Searching crystals of space group Fm-3m for a target maximum zone-centre phonon frequency without LO shift

We have 15 crystals of space group Fm-3m and want one whose maximum zone-centre phonon frequency without LO shift is 122 cm⁻¹, give or take 30 cm⁻¹. We calculate the maximum zone-centre phonon frequency without LO shift for one candidate after another with PET-OMat-S in UPET. Here is the volume per atom for each candidate, taken from earlier calculations.

| candidate | volume per atom (Å³) |
|---|---|
| Cu7Ge | 12.28 |
| Sr2FeSO6 | 11.28 |
| Rb2WCl6 | 30.11 |
| MnFeNi6 | 11.15 |
| Li3Zn | 16.34 |
| CoW3 | 14.98 |
| Hf2Ga6C | 16.56 |
| TaPb2BiO6 | 15.84 |
| Na3In | 30.19 |
| NiAu7 | 17.09 |
| InAu3 | 18.91 |
| Ni6Cu2C | 10.50 |
| BaSrZr2O6 | 14.87 |
| Ba2CoMoO6 | 13.70 |
| Na3P | 21.45 |

Among crystals of space group Fm-3m, a larger volume per atom mostly goes with a lower maximum zone-centre phonon frequency without LO shift, judging by earlier results. That guides our choice here.

Our first calculation, for BaSrZr2O6, gives a maximum zone-centre phonon frequency without LO shift of 797 cm⁻¹. The result is above the target, so we go for a larger volume per atom. With Na3In, at 30.19 Å³, we get 141 cm⁻¹. Here we find it: this is the crystal we are after.